Biaxial strain in the (001) plane required for a target minimum direct gap in LiC (Immm)

This record addresses the following question: at which biaxial strain in the (001) plane does the minimum direct gap of LiC (Immm) reach 5.429 eV, within 0.010 eV? The answer is determined by calculations with PBE0 in VASP. Prior to these calculations, all structures had been relaxed using PBEsol. Results exist for the settings -0.8, 0, +0.8 and +1.6 % only. Intermediate settings were not computed.

The first run, at +1.6 %, gives 5.454 eV. The search began at the end of the range of settings. That result exceeded the target, which leaves settings in only one direction. Accordingly, +0.8 % followed, with a result of 5.384 eV. No setting meets the tolerance. The target of 5.429 eV lies between the results for the neighbouring settings +0.8 % and +1.6 %, but neither is close enough. The closer of the two is +1.6 %, with 5.454 eV. A straight line between the two results reaches the target at about +1.31 %.